Target transverse speed of sound: candidates from crystals with the half-Heusler structure

Which of these 10 crystals with the half-Heusler structure comes to a transverse speed of sound of 2.452 km/s within 0.050 km/s? Candidates are taken one at a time, with PBEsol calculations in ABINIT. For each candidate, the volume per atom from previous calculations is listed below.

```
candidate  volume per atom (Å³)
TiCoAs                   14.151
YPdBi                    24.285
TiCoBi                   17.605
HfNiGe                   16.193
HfPtGe                   18.969
YNiBi                    21.791
YPtBi                    24.538
ZrCoAs                   16.006
HfNiSi                   15.659
ZrPtGe                   19.233
```

As a guide: in earlier results for crystals with the half-Heusler structure, a larger volume per atom usually came with a lower transverse speed of sound.

A first run on YPtBi returns a transverse speed of sound of 2.021 km/s. The value falls short, so we pick ZrPtGe, with a smaller volume per atom of 19.233 Å³. Result: 2.514 km/s. Since that is too high, YNiBi is run next for its larger volume per atom (21.791 Å³). It gives 2.465 km/s. That is the one. Three runs in all.